This section determines the share of Se replaced by S for which Tl3AsSe3 (R3m) attains a mean nearest-neighbour distance of 2.6459 Å, to within 0.0070 Å, using r2SCAN calculations in VASP. The calculations are possible at the settings 0, 33.3, 66.7 and 100 % and at no others.

The first calculation, at 66.7 %, gives 2.6094 Å.

This is too low, and a single run does not show which way the setting should move, so a second run is made at 0 %. It gives 2.7330 Å.

A linear estimate from the last two points puts the target at roughly 47 %. The next run is therefore made at 33.3 %, the nearest available setting, and gives 2.6473 Å.

This is close enough to the target to end the search, which took three runs in total.

The runs discussed so far are summarised in the table below, which keeps the order in which they were performed.

```
share replaced (%)  mean nearest-neighbour distance (Å)
66.7                                             2.6094
0                                                2.7330
33.3                                             2.6473
```